The question is at which thickness of a film with (110) faces the minimum direct gap of NaCl (rock salt) reaches 4.110 eV, within 0.010 eV. Calculations with WC in FLEUR answer it. The crystal structures had been relaxed with PBE before these calculations. Only the settings 6, 10.1, 14.1 and 18.1 Å are available for runs.

At 18.1 Å, the first run gives 4.348 eV. The first run used a setting at one end of the range. Its result was too high. Only settings on one side now remain. The next run uses 14.1 Å. It gives 4.334 eV. The target is still ahead in the same direction. The run at 10.1 Å gives 4.298 eV. Moving on in the same direction, the next run is at 6 Å. The result is 4.114 eV. The target of 4.110 eV is met within the tolerance. The search stops here.